We searched for the pressure that brings the lattice parameter a of YbWSnO6 (P4mm) to 3.912 Å within 0.003 Å, calculating each setting with SevenNet-0 in SevenNet 0.13.0. Calculations are available only at 0, 3, 6 and 9 GPa, so the answer is limited to these settings.

We started at 9 GPa, which gives 3.858 Å. It is known that pressure usually shortens the lattice parameters. As the value so far is too low, the search turned to 6 GPa, where the result was 3.875 Å. From a straight line through the two latest points, the target should lie at about −0.5 GPa. The closest setting, 0 GPa, gives 3.911 Å. The result falls within the tolerance, so no further runs are needed. In total the search took three runs.